Finding the share of O replaced by Se that gives CaO (rock salt) a chosen shear modulus

At which share of O replaced by Se does the shear modulus of CaO (rock salt) reach 59 GPa, to within 2 GPa? We answer this with PBEsol calculations in VASP. The set of possible settings is limited to 0, 25, 50, 75 and 100 %.

At 100 %, the first result is 35 GPa.

Since the first run already used a setting at the edge of the range and gave too low a value, only one direction is left. The run with 75 % gives 39 GPa.

That moved toward the target but not far enough. The next run, at 50 %, gives 46 GPa.

A straight line through the last two runs reaches the target at about 4 %. The nearest available setting is 0 %, which gives 80 GPa.

From the last two runs, a linear estimate places the target at about 31 %. At 25 %, the nearest available setting, we obtain 58 GPa.

That is close enough to the target of 59 GPa, and the search stops.